### Finding the strain along [110] under uniaxial stress that gives CdS (zinc blende) a target uniaxial stress

The aim was a uniaxial stress of -0.6 GPa for CdS (zinc blende), to within 0.1 GPa, by adjusting the strain along [110] under uniaxial stress. The calculations used PBEsol in VASP. It should be said that the calculations are restricted to -2, -1, +1 and +2 %.

At +1 %, the calculation gives 0.5 GPa.

At this point the result is too high. It is known that more stretching needs more tensile stress, so the search moves to -1 %. This gives -0.5 GPa. With the result inside the tolerance, the search stops at this point.